## Selection from crystals that contain titanium by Young's modulus

Target: a Young's modulus of 155 GPa within 9 GPa, among 14 crystals that contain titanium. Each candidate was calculated individually with PBE using VASP. The table below lists the volume per atom of each candidate as known from earlier calculations.

| candidate | structure | volume per atom (Å³) |
|---|---|---|
| TiAl2Ag | P4/mmm | 16.26 |
| Ti2SiGe | C2/m | 15.44 |
| TiIrO4 | Cmmm | 10.91 |
| TiO2 | Fd-3m | 24.73 |
| TiAs | NiAs type | 17.79 |
| BaTiSO2 | Pm | 18.61 |
| TiSnO4 | I-4m2 | 13.08 |
| TiAl2 | I4/mmm | 16.27 |
| SrTi2SnO6 | Fm-3m | 12.27 |
| TiPd3 | Cu3Au type | 15.09 |
| Sr2HfTiO6 | P4mm | 13.35 |
| TiPt3 | Cu3Au type | 15.37 |
| ScTi3N4 | Pm-3m | 10.01 |
| Zr2TiSiO8 | I-4m2 | 11.89 |

Within crystals that contain titanium, earlier results link a larger volume per atom to a lower Young's modulus in most cases. The candidates were chosen on this basis. The calculation for TiPd3, taken first, yields 230 GPa. This is above the target, so a crystal with a larger volume per atom was chosen next: BaTiSO2, whose volume per atom is 18.61 Å³. It gives 73 GPa. Linear estimate: a volume per atom of about 16.77 Å³. Nearest remaining candidate: TiAl2, with 16.27 Å³. Result: 91 GPa. This is below the target, so a crystal with a smaller volume per atom was chosen next: TiPt3, whose volume per atom is 15.37 Å³. It gives 286 GPa. A straight line through the last two results puts the target at a volume per atom of about 15.97 Å³. Of the remaining candidates, TiAl2Ag (16.26 Å³) comes nearest and gives 150 GPa. This crystal meets the criterion, and the search stops here.